The question is which pressure brings the change in volume per atom of NiPd3Ge4 (Pm) to −1.69 %, with a tolerance of 0.20 %. It is answered with PBEsol calculations in GPAW 26.7.0. Only the following settings can be computed: 2.5, 5, 7.5 and 10 GPa.

Starting at 10 GPa, the result is −5.67 %. Starting from an extreme setting gave a value that is too low. That leaves settings on one side only, and the next run, with 5 GPa, gives −3.08 %.

Fitting a straight line to the last two results puts the target near 2.3 GPa. The run is made at 2.5 GPa, the nearest available setting, giving −1.62 %. This is within the tolerance, and the search ends here.